We search 12 crystals of space group R3m for a mean nearest-neighbour distance of 2.0700 Å within 0.0300 Å, running PET-OMat-S in UPET on one candidate after another.

Each candidate's mean atomic mass is already known and appears below.

```
candidate	mean atomic mass (u)
GaInN2	53
TaNbW5Mo	161
Hf2Mo2N3	84
InBPN	43
Zn5Cd2Te6S	96
MgCd3HgS5	72
TiTaNb2Co8	74
Al2In3As4N	71
CdPb4Te4S	148
In2B3Sb5	87
Si5Ge3Sn2	60
HfVCN	64
```

Within crystals of space group R3m, a higher mean atomic mass mostly means a larger mean nearest-neighbour distance, as earlier results show. This trend steers the selection.

We start with TaNbW5Mo, which gives 2.7505 Å.

The result exceeds the target. We move to a lower mean atomic mass and take Zn5Cd2Te6S (96 u), which yields 2.6474 Å.

Above target. Next comes InBPN, with a lower mean atomic mass (43 u), and the result is 1.8201 Å.

Fitting a straight line to the last two points gives a mean atomic mass of roughly 59 u. Of the remaining crystals, Si5Ge3Sn2 comes closest at 60 u. It yields 2.4516 Å.

From the last two results, a linear estimate gives a mean atomic mass of about 50 u. The closest candidate left is GaInN2 (53 u), which gives 2.0166 Å.

After five runs, the search stops with no hit. The rule that guides it points to a mean atomic mass from 53 u to 60 u, and the remaining candidates all lie outside that window. GaInN2 comes closest, with 2.0166 Å.